### Biaxial strain in the (010) plane as a control on the density of RbKRe4As4 (C2/m)

For RbKRe4As4 (C2/m), we search for the biaxial strain in the (010) plane that yields a density of 9.122 g/cm³ within 0.008 g/cm³, running LDA calculations in VASP. Only the settings 0, +0.5, +1 and +1.5 % enter the calculations, so the answer must come from among them.

Starting at +1 %, we find 9.016 g/cm³. The search now has a value that is too low. Because stretching a crystal usually lowers its density, it turns to +0.5 %, and this run produces 9.069 g/cm³. The two most recent runs define a straight line that meets the target at about 0.00 %. The run at 0 %, the nearest available setting, gives 9.124 g/cm³. This is within the tolerance of the target value, so the search ends.